Search for the pressure that gives KYSn2O6 (Amm2) a target density

The question is at which pressure the density of KYSn2O6 (Amm2) reaches 6.11 g/cm³, within 0.01 g/cm³. Calculations with PBEsol in GPAW answer it. The set of accessible settings is limited to 0, 2.5, 5 and 7.5 GPa.

The search starts at 0 GPa. The result is 5.82 g/cm³. Status: the value is too low. Known relation: pressure raises the density. Next setting: 2.5 GPa. Result: 5.92 g/cm³. A straight line through the last two runs reaches the target at about 7.3 GPa. The nearest available setting is 7.5 GPa. It gives 6.11 g/cm³. This value is within the tolerance around the target of 6.11 g/cm³. The search is complete after three runs.

The following table gives every run described so far. The rows follow the order in which the runs were made.

```
pressure (GPa)  density (g/cm³)
0                          5.82
2.5                        5.92
7.5                        6.11
```